Locating a crystal with a set density of states near the Fermi level among crystals of space group Cmmm

Among 14 crystals of space group Cmmm, one with a density of states near the Fermi level of 0.521 states/eV per atom (tolerance 0.020 states/eV per atom) is sought. Candidates are calculated one by one using HSE06 in the unnamed plane-wave code.

For each candidate, the mean nearest-neighbour distance from earlier calculations is as follows.

| candidate | mean nearest-neighbour distance (Å) |
|---|---|
| TaW | 2.76 |
| Zr3VC4 | 2.23 |
| Nb2CuRu | 2.74 |
| ZrNb3C4 | 2.24 |
| AlMoO4 | 1.89 |
| ZrHf2N | 2.23 |
| Al3Pt5 | 2.59 |
| Zr4C3O | 2.31 |
| V5Ru | 2.51 |
| Ta2Se5 | 2.50 |
| V5Ir | 2.51 |
| Hf4C3O | 2.28 |
| Ti4CN3 | 2.10 |
| Al3Ir5 | 2.58 |

For crystals of space group Cmmm, earlier results link a larger mean nearest-neighbour distance to a mostly higher density of states near the Fermi level. The next candidate is chosen on that basis.

First candidate: Al3Ir5. Calculated density of states near the Fermi level: 0.362 states/eV per atom. The result is too low. TaW, with a larger mean nearest-neighbour distance (2.76 Å), follows and gives 0.631 states/eV per atom. A straight line through the last two results puts the target at a mean nearest-neighbour distance of about 2.69 Å. Of the remaining candidates, Nb2CuRu (2.74 Å) is nearest. It gives 0.529 states/eV per atom. This is the crystal that was looked for, and the search ends.